**Search over biaxial strain in the (10-10) plane for a chosen mean nearest-neighbour distance of LiCoO2 (R-3m)**

The aim was to find the biaxial strain in the (10-10) plane at which the mean nearest-neighbour distance of LiCoO2 (R-3m) reached 1.927 Å, within 0.002 Å. This was determined by calculations with PET-OMAD-S+D3(BJ) in UPET 0.3.1. At no setting other than -3, -2, -1 and 0 % was a run possible.

Starting at 0 %, the calculation returned 1.937 Å. The result up to this point was too high. Because stretching a crystal usually moves its atoms apart, the setting was changed to -1 %. This gave 1.926 Å. The target of 1.927 Å was thereby met within the tolerance, and the search ended after two runs. By interpolation between the runs, a result of exactly 1.927 Å would correspond to about -0.91 %.